Finding a crystal with a wanted band gap among crystals of space group R3m

The aim is to find, among 11 crystals of space group R3m, one with a band gap of 0.69 eV (tolerance 0.10 eV). Each candidate is calculated in turn with r2SCAN in VASP.

The table lists the formation energy of each candidate, taken from earlier calculations.

```
candidate    formation energy (eV/atom)
VSi4C5                           -0.218
MgHgSe2                          -0.843
NaScPBr                          -1.498
AlGa4Sb2As3                      -0.337
ZrTiCN                           -1.509
In5As2PN2                        -0.068
HfTiPb2O6                        -2.710
ZnAl3GaCdO8                      -2.602
MnCdSe2                          -0.828
CdSiTeC                           0.572
Al7Sb2P5                         -0.530
```

For crystals of space group R3m, earlier results mostly pair a higher formation energy with a smaller band gap, and this guides the search.

1. The first candidate is In5As2PN2, with a band gap of 0.00 eV.
2. Too low. Next is Al7Sb2P5, with the lower formation energy of -0.530 eV/atom, giving 0.42 eV.
3. By a straight line through the last two results, the target lies at a formation energy of about -0.827 eV/atom. The closest remaining crystal, MnCdSe2 (-0.828 eV/atom), gives 0.75 eV.

The target, 0.69 eV, is met within tolerance, so the search ends with this crystal after three runs.